Finding the strain along a shortest lattice vector under uniaxial stress that gives GaAsP2 (single layer) a chosen minimum direct gap

In this part I wanted to find out at which strain along a shortest lattice vector under uniaxial stress the minimum direct gap of GaAsP2 (single layer) reaches 0.418 eV, within 0.005 eV. To answer this I ran calculations with PBE in VASP 6.6.1. Runs were possible only at -0.75, 0, +0.75 and +1.5 %, so I had to choose from these values.

I started at -0.75 % and got 0.357 eV.

I began with the extreme setting, but the value it gave was too low. All remaining settings lay on one side of it. With 0 % I obtained 0.388 eV.

I drew a straight line through my last two results, which crosses the target near +0.73 %. The nearest setting available was +0.75 %, giving 0.420 eV.

Since this lies within the tolerance, I took it as the final result and stopped.

The table below lists all of my runs in the order I made them.

| strain (%) | minimum direct gap (eV) |
|---|---|
| -0.75 | 0.357 |
| 0 | 0.388 |
| 0.75 | 0.420 |